### Search among crystals that contain lanthanum for a specified c-axis Drude plasma energy

Question: which of 8 crystals that contain lanthanum has a c-axis Drude plasma energy of 3.971 eV, within 0.050 eV? The c-axis Drude plasma energy is calculated for one candidate at a time with PBEsol in the unnamed code. The table below lists the volume per atom of each candidate, taken from earlier calculations.

```
candidate          volume per atom (Å³)
LaSi2Ge2 (P-3m1)                 21.053
LaGa2 (I4_1/amd)                 23.018
LaRhGe3 (I4mm)                   19.385
LaI (NiAs type)                  31.297
LaAg3B2 (P6/mmm)                 15.502
LaHfN2 (R-3m)                    13.974
LaAl2As2 (P-3m1)                 22.044
LaRuSi (P6_3/mmc)                20.922
```

As earlier results for crystals that contain lanthanum show, a larger volume per atom usually means a lower c-axis Drude plasma energy. Candidates are chosen with this in mind.

The first candidate is LaHfN2, and its c-axis Drude plasma energy comes out as 4.882 eV. The value is above target. A larger volume per atom should help, so LaRhGe3 (volume per atom 19.385 Å³) was run next and gives 3.948 eV. That matches the target of 3.971 eV, and the search ends after two runs.